The band gap of GaSe (single layer) as a function of strain along the line at right angles to a shortest lattice vector under uniaxial stress

For GaSe (single layer), we need the strain along the line at right angles to a shortest lattice vector under uniaxial stress at which its band gap comes to 1.93 eV within 0.03 eV. We find it with PBE runs in GPAW 26.7.0. We can run at -3, -1.5, 0, +1.5 and +3 % only.

We start at 0 % and obtain 1.82 eV. Since the result falls short and a single run cannot show the direction, we probe −3 %. The result is 2.05 eV.

Linearly, the last two runs point to about −1.4 %. Running at −1.5 %, the nearest available, yields 1.94 eV. The target of 1.93 eV is thus met within the tolerance after three runs.